The aim is to find the pressure that gives V3MoO8 (Cm) a lattice parameter b of 3.6987 Å, to within 0.0020 Å. We run calculations with vdW-DF-C09 in SIESTA to find it. The runs are limited to 0, 3, 6, 9 and 12 GPa.

At 0 GPa, the first run gives 3.7101 Å. The result was too high, so the setting had to change. From physics, pressure usually shortens the lattice parameters. This points to 6 GPa, which gave 3.6881 Å. We draw a straight line through the last two results. It meets the target at about 3.1 GPa. So we run at 3 GPa, the closest available setting, and get 3.6982 Å. That is close enough to the target of 3.6987 Å. The search stops here.